The task was to set the strain along [0001] under uniaxial stress so that InAs (wurtzite) had a density of 5.43 g/cm³, within 0.01 g/cm³. Calculations with r2SCAN in VASP 6.6.1 answered it. We could run the calculations at 0, +1, +2 and +3 % and at no other settings.

The first run was at 0 %. It gave 5.53 g/cm³. We had a value that was too high. The physics was clear: stretching a crystal usually lowers its density. So +2 % came next. Its result was 5.46 g/cm³. From the last two runs, a straight line gave about +2.9 %. We took +3 %, the closest available. It gave 5.43 g/cm³. This was within the tolerance. The search stopped.